# Screening crystals of two elements for a target density

The aim is to find, among 14 crystals of two elements, a crystal whose density is within 0.4 g/cm³ of 9.1 g/cm³. Each candidate is calculated in turn with PET-OMAD-S in UPET.

The mean atomic mass of each candidate is already known:

\begin{tabular}{lrr}
\hline
candidate & structure & mean atomic mass (u) \\
\hline
LiCu5 & P6/mmm & 54.11 \\
MgTe & P6\_3/mmc & 75.95 \\
Cu2Te & I4\_1/amd & 84.90 \\
Si2C & Fd-3m & 22.73 \\
LiMg2 & P-3m1 & 18.52 \\
TaV3 & Fm-3m & 83.44 \\
Mo3Sb2 & R-3m & 106.27 \\
CuRh3 & P-6m2 & 93.07 \\
NbAl5 & P6\_322 & 37.97 \\
Sn3P4 & P6\_3/m & 68.58 \\
OsS2 & Pnnm & 84.78 \\
PdBi & NiAs type & 157.70 \\
B6P & R-3m & 13.69 \\
Sr2Ge & Pnma & 82.62 \\
\hline
\end{tabular}

Among crystals of two elements, a higher mean atomic mass has mostly gone with a higher density in earlier results. The choice is guided by this.

The first candidate, Si2C, gives 3.4 g/cm³. The value falls short of the target, so Cu2Te, with a higher mean atomic mass of 84.90 u, comes next and gives 7.1 g/cm³. Linearly, the last two results point to a mean atomic mass of about 118.51 u. Among the remaining candidates, Mo3Sb2 (106.27 u) is closest. It gives 9.3 g/cm³. This result is within tolerance of the target, so this is the crystal sought.